Among 8 crystals that contain gallium, a crystal with a minimum direct gap of 2.948 eV, within 0.030 eV, was sought. The minimum direct gap was calculated for one candidate at a time with LDA in CP2K 2026.2. The structures used in these calculations had previously been relaxed with r2SCAN.

The candidates and their known values of mean atomic mass are given in the table below.

```
candidate  structure  mean atomic mass (u)
GaAlN2            Cm                    31
Al2Ga3N5       I-4m2                    33
Ga3B2N5        I-4m2                    30
Ga2O3           Ia-3                    37
Y3Sc2GaN6       P2/m                    43
GaAlN2           R3m                    31
ScAl2GaO6      P-3m1                    26
ScGa3N4           Pm                    39
```

For crystals that contain gallium, earlier results indicate that the minimum direct gap tends to be smaller when the mean atomic mass is higher. This was used to select the next candidate.

The calculation for GaAlN2 (R3m), taken first, yields 2.751 eV. The result is too low. The next candidate, Ga3B2N5, has a lower mean atomic mass (30 u) and gives 2.974 eV. This crystal meets the criterion, and the search stops here.